Among 9 crystals of space group R-3, I looked for one with a Young's modulus of 75 GPa to within 10 GPa. The calculations were done with PET-MAD-S 1.6+D3(BJ) in UPET 0.3.1, one candidate at a time.

For reference, these are the volumes per atom of the candidates, known from earlier calculations:

| candidate | volume per atom (Å³) |
|---|---|
| Na2MoSnO6 | 11.528 |
| Ba3WO6 | 18.227 |
| LiAsCl6 | 21.680 |
| MgGeO3 | 9.615 |
| MgSnO3 | 11.182 |
| InGeTe3 | 30.993 |
| MgSiO3 | 8.666 |
| LiAsH6 | 8.785 |
| Mg3WO6 | 10.753 |

The choice was guided by earlier results for crystals of space group R-3, where those with a larger volume per atom mostly had a lower Young's modulus. The first candidate was Mg3WO6, with a Young's modulus of 187 GPa. Too high, so the search moved to a larger volume per atom. The next candidate, Ba3WO6 with 18.227 Å³, gave 70 GPa. Since that is close enough to 75 GPa, this crystal is the one the search was meant to find, and the search ends after two runs.